Tuning the strain normal to the plane of CaGaAgSb2 (P3m1) by means of the biaxial strain in the (0001) plane

At what biaxial strain in the (0001) plane does the strain normal to the plane of CaGaAgSb2 (P3m1) reach 0.907 %, to within 0.200 %? This is answered with a series of PBEsol calculations in GPAW. Only the settings -2, -1, +1 and +2 % are available for runs in this workflow.

The search begins with a run at -2 %. The result is 1.853 %. Because a crystal that is stretched in a plane usually gets thinner across it and the current value is too high, the workflow selects -1 % as the next setting. It returns 0.877 %. With this value inside the tolerance, the workflow finishes.